Tuning the distance to the site's neighbours of CaGe2O5 (P-1) through the share of O replaced by Se

Here is our question. At which share of O replaced by Se does the distance to the site's neighbours of CaGe2O5 (P-1) reach 2.373 Å, within 0.002 Å? We answer it with MACE-MPA-0+D3(BJ) calculations in MACE. Only the following settings can be chosen for a run: 0, 3.33, 5 and 10 %.

We begin at 3.33 %. The first run gives 2.368 Å. This value is too low. One run does not tell us which way to go. So we make a second run at 0 %, which gives 1.856 Å.

This step made things worse. We try the opposite side instead, at 10 %. There we obtain 2.415 Å. The results at 3.33 % and 10 % bracket the target. We choose 5 %, a setting between the two. The result is 2.376 Å. Between 3.33 % and 5 % there are no more settings to try. The target of 2.373 Å sits between their two results. Both results fall outside the tolerance. We report 5 % as the closest, with 2.376 Å. A straight line through both results meets the target near 4.4 %.